**A target density and where to find it among crystals that contain nitrogen**

The task is to find, among 13 crystals that contain nitrogen, one with a density of 13.737 g/cm³ (within 0.300 g/cm³). Candidates are calculated one by one using PBE in GPAW 26.7.0.

The mean atomic mass of every candidate is already known and listed below.

```
candidate,mean atomic mass (u)
HfSiGe2N4O2 (P1),44
ZrNb2N3 (P-3m1),53
TiSi4GeN8 (I-4),25
Si2N2O (Cmc2_1),20
Sc3InN4 (P4/mmm),38
YAl2N3 (Pmmm),31
HfNbCN (P4/mmm),74
Be3NF3 (Pm-3m),14
HfTaCN (P4/mmm),96
ZrTaNbN3 (Imm2),68
Zr2NbN3 (P-6m2),53
Ti3Si3N8 (P-6),24
Y2GaN3 (I4/mmm),48
```

Earlier results for crystals that contain nitrogen show that those with a higher mean atomic mass mostly have a higher density. We use this to choose the next candidate.

For Si2N2O, the first candidate, the calculation gives 2.709 g/cm³.

The last result sits below the target. Next comes HfTaCN, with its higher mean atomic mass of 96 u, and it gives 13.893 g/cm³.

Found it after two runs. The search ends.